**Locating a wanted work function among single layers**

Among 12 single layers, one with a work function of 5.384 eV within 0.030 eV is the goal. We compute the work function candidate by candidate with PBE+rVV10L in VASP. Earlier calculations supply the mean nearest-neighbour distance for all candidates, and the table below lists them.

| candidate | mean nearest-neighbour distance (Å) |
|---|---|
| ZrTiTaS6 | 2.4684 |
| NbSbSe4 | 2.6345 |
| TaSe2 | 2.6101 |
| Ta2SiSe2 | 2.5675 |
| Ta2SiS2 | 2.5146 |
| VSnSe4 | 2.5553 |
| VSbSe4 | 2.5609 |
| TaS2 | 2.4791 |
| TaSbSe4 | 2.6318 |
| Ta2SiTe2 | 2.6513 |
| ZrVSe4 | 2.5690 |
| ZrTiWS6 | 2.4472 |

The choice follows a trend from earlier results for single layers: those with a larger mean nearest-neighbour distance mostly have a smaller work function.

The first candidate is NbSbSe4, and its work function is 5.252 eV.

Since the value is too low, the search moves to TaSe2, whose mean nearest-neighbour distance is smaller at 2.6101 Å. Its result is 5.408 eV.

This crystal is the one the search looks for, so the search ends.